Which of 11 crystals of four elements has a formation energy of −2.709 eV/atom, within 0.100 eV/atom? I worked through them one at a time with PBE calculations in VASP. The table below gives the known mean atomic mass of each candidate.

| candidate | mean atomic mass (u) |
|---|---|
| Pt3PO4F3 (R3) | 67.02 |
| Ba4SnPb3S8 (P1) | 96.63 |
| Hf4Ru2BN (P-3m1) | 117.61 |
| NaTa3Zn2O10 (P4/mmm) | 53.54 |
| Zr8CdCoPd2 (P4/mmm) | 92.83 |
| LuYNb2O8 (P1) | 48.14 |
| TaAlSi2O8 (I-4m2) | 32.67 |
| AlInSbP (Cm) | 73.63 |
| Al2Ga3SbAs4 (Imm2) | 68.46 |
| GaNiCuPt (F-43m) | 96.76 |
| HfSi4GeN8 (Pm) | 33.97 |

I chose the next candidate using a trend from earlier results: for crystals of four elements, a higher mean atomic mass mostly means a higher formation energy. The first candidate is GaNiCuPt, and its formation energy comes out as −0.342 eV/atom. Since the value is too high, the next choice is TaAlSi2O8, whose mean atomic mass is lower at 32.67 u. The result is −2.719 eV/atom. This is the one, and the search ends here.